Calculations with PBEsol in VASP are used to determine the strain along [010] under uniaxial stress at which the density of Ru2SnSeS2 (Pc) equals 7.34 g/cm³, within 0.01 g/cm³. Calculations are available only at the following settings: 0, +1, +2 and +3 %.

At 0 %, the first run yields 7.37 g/cm³.

It is known that stretching a crystal usually lowers its density. As the value was too high, the search moved to +1 %, and the result was 7.34 g/cm³.

This lies within the tolerance of the target value, and the search ends here.